### Searching crystals of space group C2/m for the desired effective electron mass

This section follows a search through 10 crystals of space group C2/m for an effective electron mass of 0.294 mₑ, with a tolerance of 0.010 mₑ, where each candidate was calculated in turn with r2SCAN in the unnamed plane-wave code. Earlier calculations give the band gap of every candidate, and these values are collected in the following table.

```
candidate     band gap (eV)
Sn2Te5                 0.53
LaYSc8Ga2N12           0.31
SnSiO4                 3.37
In2Ge2O7               2.75
Y2Sc3AlN6              0.60
RbK5F6                 6.80
NaLi3H8Cl4O4           5.98
Ca3Nb2O8               4.68
Ca2HfSnO6              4.84
Na2CO3                 4.84
```

Among crystals of space group C2/m, a larger band gap has mostly gone along with a larger effective electron mass in earlier results, which served as a guide in this search. Ca3Nb2O8 is taken first, and its effective electron mass comes to 0.661 mₑ. Being too high, the result leads to LaYSc8Ga2N12, a candidate with a smaller band gap of 0.31 eV. Its calculation gives 0.296 mₑ. That matches 0.294 mₑ within the tolerance, so this crystal is the one being looked for.